This record addresses the following question: at which pressure does the lattice parameter b of ZrSiO4 (P2/c) reach 5.3778 Å, within 0.0006 Å? The answer is determined by calculations with PBE in the unnamed code. Results exist for the settings 0, 1.5, 3 and 6 GPa only. Intermediate settings were not computed.

The run at 0 GPa, the first of the series, gives 5.3796 Å. As pressure usually shortens the lattice parameters, and the value obtained so far was too high, the search continued with 1.5 GPa. The result was 5.3781 Å. This value lies within the tolerance of the target, and the search stops after two runs.